### Searching crystals that contain platinum for a target volume per atom

This part of the data set looks for a crystal among 14 crystals that contain platinum whose volume per atom is 14.56 Å³, to within 0.40 Å³. Candidates are calculated one after the other with r2SCAN in GPAW 26.7.0.

Before any calculation of the target property, the mean atomic mass of every candidate was already available, as listed below.

```
candidate       structure  mean atomic mass (u)
TiMnAlPt            F-43m                    81
NaAgPtH4            I-4m2                    47
TiPtSn       half-Heusler                   121
PtO2               rutile                    76
TiAl9Ni2Pt3            R3                    66
NiPtRu2              Pmmm                   114
PtWSi                Cmcm                   136
PtSb            rock salt                   158
Co2NiPtSi4             Pm                    60
MnPtSn           P4_2/mmc                   123
Ti2Co3PtSi2            Pm                    65
Ta6GaPt              Pm-3                   169
NaPt3C             P6/mmm                   124
LiIn2Pt           Heusler                   108
```

The choice of candidates followed a trend seen in earlier results for crystals that contain platinum, where a higher mean atomic mass mostly comes with a larger volume per atom.

For NiPtRu2, the first crystal tried, the result is 13.36 Å³. To bring the value up, the search turns to NaPt3C, which has a higher mean atomic mass of 124 u. Its result is 14.69 Å³. With this the search ended, since this crystal meets the target of 14.56 Å³, after two runs in total.